Suppose we need a crystal with a maximum zone-centre phonon frequency without LO shift of 685.9 cm⁻¹, within 20.0 cm⁻¹, from a set of 9 crystals of two elements. Calculations with PBE in the unnamed plane-wave code are done for one candidate after another.

The following table gives the mean nearest-neighbour distance of the candidates, as found in earlier calculations.

| candidate | structure | mean nearest-neighbour distance (Å) |
|---|---|---|
| CuSn | NiAs type | 2.634 |
| AgRe2 | Cmmm | 2.713 |
| ZnSe | P6_3mc | 2.482 |
| WN | wurtzite | 2.002 |
| Zn3P2 | P4_2/nmc | 2.365 |
| MoSb | WC type | 2.741 |
| SnC | P6_3mc | 2.201 |
| AlRh | CsCl type | 2.599 |
| Al2S3 | R-3 | 2.402 |

Earlier results help here. Among crystals of two elements, those whose mean nearest-neighbour distance is larger mostly have a maximum zone-centre phonon frequency without LO shift that is lower, and this guides the choice. Starting with Zn3P2, we obtain 342.5 cm⁻¹. The result is too low. Following the rule of thumb, we pick WN, which has a smaller mean nearest-neighbour distance of 2.002 Å, and obtain 697.8 cm⁻¹. The result agrees with 685.9 cm⁻¹ within the tolerance, so this is the crystal that was sought.